Target: a maximum zone-centre phonon frequency without LO shift of 407.4 cm⁻¹, within 20.0 cm⁻¹, among 14 crystals of space group Cmmm. Candidates are calculated sequentially with PBEsol in VASP. Each candidate's volume per atom has already been calculated. The values are summarised in the table below.

```
candidate    volume per atom (Å³)
TiSn3O8                      11.8
VCdO3                        16.0
Rb2Ca2BrCl5                  31.1
KLiTa2O6                     12.3
NbGaO4                       10.9
VAl                          13.9
Sr2Br2O                      25.9
VGeO4                         9.6
YTaO4                        13.1
ZrSiGe2O8                     9.8
TiTaAl2                      16.0
Ta2O5                        13.8
Si2GeSnO8                     9.3
TiAl2                        15.6
```

In earlier results for crystals of space group Cmmm, crystals whose volume per atom is larger mostly have a maximum zone-centre phonon frequency without LO shift that is lower. This trend steers the search.

We begin with NbGaO4, which gives 797.2 cm⁻¹. Too high. The next choice is VCdO3, whose volume per atom of 16.0 Å³ is larger, and it yields 858.1 cm⁻¹. Against the rule of thumb, VCdO3 takes the value further from the target. Clearly the volume per atom is not all that matters, and the search goes on. As the value exceeds the target, a crystal with a larger volume per atom is chosen next. This is Sr2Br2O, at 25.9 Å³, and the result is 396.7 cm⁻¹. This is the crystal the search was looking for, so it ends here.